Using PBE0 in the unnamed code, I searched for the number of layers at which the calculated band gap of MgCdCl4 (C2/m) equals 6.20 eV to within 0.01 eV. The structures used here had been relaxed with PBE+D3(BJ) in advance. Calculations can be carried out only at the following settings: 1, 2, 3 and 5 layers.

I started the search at 5 layers, which gave 6.13 eV. My first run, at an end of the range of settings, fell short of the target. With every remaining setting on one side of it, I continued with 3 layers and obtained 6.19 eV. I consider the search complete at 3 layers, where I obtain 6.19 eV. In all, it required two runs.